The band gap of Mo2TeS3 (single layer) should come to 1.520 eV, within 0.006 eV. The question is which share of S replaced by Se achieves this. Runs with r2SCAN in VASP 6.6.1 are used to find out. Only 0, 16.7, 66.7, 83.3 and 100 % can be used. Other settings are not available for runs.

A first calculation at 83.3 % gives 1.431 eV. Too low so far. To find the direction, the next run is at 100 %. The result is 1.410 eV. A linear estimate from the last two runs points to about 13 %. The closest setting that can be used is 16.7 %. The result there is 1.497 eV. The change helped but was not enough. A run further on, at 0 %, gives 1.520 eV. That is close enough to 1.520 eV. No further runs are needed.